At what pressure does Al4Sb2AsP (Pm) reach a minimum direct gap of 0.749 eV, to within 0.009 eV? I run PBE calculations in ABINIT to answer that. Keep in mind that the setup allows 0, 1.5, 3 and 4.5 GPa and nothing else.

The first run, at 0 GPa, gives 0.807 eV. The first run was made at an extreme of the available settings, and the value obtained was too high. Only the settings on one side therefore remain, and 1.5 GPa is taken next. It gives 0.747 eV. This meets the target 0.749 eV within the tolerance, so no further runs are needed. By interpolation between the runs, the value would be exactly 0.749 eV at about 1.45 GPa.